The question is at which biaxial strain in the (001) plane the minimum direct gap of SnO2 (Pbcn) reaches 1.866 eV, within 0.020 eV. Calculations with r2SCAN in the unnamed plane-wave code provide the answer. Calculations are available only at 0, +0.8, +1.6 and +2.4 %, so the search is confined to these settings.

A first run at 0 % produces 2.085 eV. With the first run placed at one end of the range of settings and its result too high, the remaining candidates all lay on one side, and the following run, at +1.6 %, gave 1.879 eV. This is close enough to the target of 1.866 eV, and the search ended after two runs.